Calculations with PBE in CP2K are used to determine the biaxial strain in the (0001) plane at which Ge3N4 (P6_3/m) reaches a volume per atom of 13.006 Å³, allowing a deviation of 0.050 Å³. Calculations are available only at -1.2, 0, +1.2 and +2.4 %, so the answer can be given only in terms of these settings.

Starting at 0 %, the first run returns 12.861 Å³.

The value obtained so far is too low, and since stretching a crystal usually gives it more volume, the next run was placed at +1.2 %, which gave 13.114 Å³. The search ends without a setting that meets the tolerance. The target of 13.006 Å³ lies between the results at the neighbouring settings 0 % and +1.2 %, yet neither comes close enough, the nearer being +1.2 % with 13.114 Å³. A straight line between the two results would reach the target at about +0.7 %.